We search 14 crystals of four elements for a minimum direct gap of 2.041 eV. The tolerance is 0.200 eV. Candidates are calculated one after the other with LAK in VASP 6.6.1. The crystal structures were relaxed with PBE beforehand.

The mean atomic mass is known for every candidate. It is listed below.

```
candidate           mean atomic mass (u)
ZnCdSn2O6 (Cm)                     51.12
Cs2GeSnI6 (P4/m)                  121.86
Al2BSbAs2 (Cm)                     56.06
ScAlGa2O6 (Cm)                     30.74
NaLiCu2Te2 (P-3m1)                 68.70
MgSi2SnO7 (C2)                     28.29
Sr2Zr2Te3O3 (Pmmm)                 78.85
SiGePbO6 (P2)                      44.88
ZrTiPb2O6 (I4mm)                   64.95
Ge2Sn2Te3Se (Cm)                  105.56
CsPH2O4 (P2_1/m)                   28.74
SrSc2SnO6 (R32)                    39.22
Li4H3IO3 (P2_1/m)                  18.70
CaZrAl2O6 (R32)                    28.13
```

The choice follows a trend from earlier results for crystals of four elements: where the mean atomic mass is higher, the minimum direct gap is mostly smaller. We start with CaZrAl2O6. It gives 4.263 eV. Too high, so a crystal with a higher mean atomic mass is tried: NaLiCu2Te2, at 68.70 u, which gives 1.469 eV. A straight line through the last two results puts the target at a mean atomic mass of about 60.39 u. Of the remaining candidates, Al2BSbAs2 comes nearest, at 56.06 u. It gives 0.623 eV. Al2BSbAs2 breaks the rule of thumb. Its result lies further from the target. Other factors besides mean atomic mass matter. The search continues. Since the value is too low, we try ScAlGa2O6. Its mean atomic mass of 30.74 u is lower. The result is 3.649 eV. Linear estimate: a mean atomic mass of about 44.19 u. Nearest remaining candidate: SiGePbO6, at 44.88 u. Result: 1.963 eV. It meets the target within the tolerance. The search ends after five runs.